**Determination of the strain along [001] under uniaxial stress that yields a prescribed density in Nb3WC2 (Cm)**

At which strain along [001] under uniaxial stress does the density of Nb3WC2 (Cm) come to 9.900 g/cm³, within 0.005 g/cm³? This is determined below with r2SCAN in VASP. The settings considered here are restricted to -1, -0.5, 0, +0.5 and +1 %.

Starting at +1 %, the calculation gives 9.827 g/cm³. It is known that stretching a crystal usually lowers its density. With the current value too low, the calculation was therefore repeated at 0 %, which yielded 9.877 g/cm³. A linear estimate from the last two runs places the target near -0.46 %. The closest setting available is -0.5 %, and it yields 9.902 g/cm³. With this value, the target of 9.900 g/cm³ is met within the tolerance, so the search was ended after three runs.